Goal: a mean nearest-neighbour distance of 1.910 Å ± 0.002 Å for IrWO5 (Amm2), by varying the biaxial strain in the (001) plane. Calculations: PBEsol, VASP 6.6.1. Runs are possible only at -1.6, -0.8, 0, +0.8 and +1.6 %.

A first run at -0.8 % yields 1.883 Å. The current value is too low. As stretching a crystal usually moves its atoms apart, +0.8 % is the setting to try next. It gives 1.903 Å.

The last two runs, joined by a straight line, point to about +1.36 %. At +1.6 %, the closest available, the result is 1.911 Å. This matches 1.910 Å within the tolerance. The search ends after three runs.